Using r2SCAN in VASP 6.6.1, I search for the biaxial strain in the (010) plane at which the volume per atom of Na5H7Se4O18 (P-1) equals 11.63 Å³, within 0.03 Å³. I can only run the calculation at the following settings: -1.2, 0, +1.2 and +2.4 %.

A run at +2.4 % comes first, and it yields 12.02 Å³. My result is too high at this point. Since stretching a crystal usually gives it more volume, the next setting should be 0 %. It gives 11.65 Å³. With this I have reached 11.63 Å³ within the tolerance, after two runs in all.